**Finding a wanted Debye temperature among crystals that contain gallium**

The aim is to find which of 10 crystals that contain gallium has a Debye temperature of 455.04 K, within 20.00 K. The Debye temperature is calculated with r2SCAN+D3(BJ)-ATM in the unnamed plane-wave code, one candidate at a time.

Earlier calculations give the volume per atom of each candidate, as listed in the following table.

| candidate | structure | volume per atom (Å³) |
|---|---|---|
| LaGaAu | P6_3/mmc | 23.46 |
| GaIn3As3P | Amm2 | 26.02 |
| Ga2SbAs | P3m1 | 25.48 |
| AlGaIn4N6 | Cm | 13.77 |
| GaIn2N3 | Cm | 13.97 |
| GaBPN | P3m1 | 11.70 |
| GaIn3SbAs3 | Amm2 | 28.35 |
| Li3Al2GaO6 | C2/m | 8.19 |
| GaIn3BiAs3 | Amm2 | 29.03 |
| GaAlAs2 | P-4m2 | 22.58 |

Among crystals that contain gallium, a larger volume per atom has mostly gone with a lower Debye temperature in earlier results, and the search makes use of this.

1. The search begins with GaIn3BiAs3, and the calculation gives 214.83 K.
2. This is too low, so the next candidate should have a smaller volume per atom: GaAlAs2, with 22.58 Å³. It gives 374.50 K.
3. Since the result is below the target, a crystal with a smaller volume per atom is chosen next. This is GaIn2N3, whose volume per atom is 13.97 Å³, and its result is 443.76 K.

This crystal meets the target of 455.04 K within the tolerance, and the search ends after three runs.